Determination of the strain along [001] under uniaxial stress required for a target minimum direct gap in H2O (P4_2nm)

The aim was to identify the strain along [001] under uniaxial stress at which H2O (P4_2nm) has a minimum direct gap of 5.49 eV, within 0.01 eV. To this end, LDA calculations were carried out with GPAW with local orbitals. The atomic positions and cell parameters had been optimized with r2SCAN+D3(BJ) before these calculations were performed. No runs are possible at settings other than 0, +1.2, +2.4 and +3.6 %.

A first run at 0 % gave 5.55 eV. The first run sat at the edge of the available settings and exceeded the target. The search therefore moved inward to +1.2 %, where the result was 5.52 eV.

A straight line through the last two runs reaches the target at about +2.4 %. The nearest available setting, +2.4 %, gave 5.49 eV. With this value, the target is reproduced within the tolerance, and the search was terminated.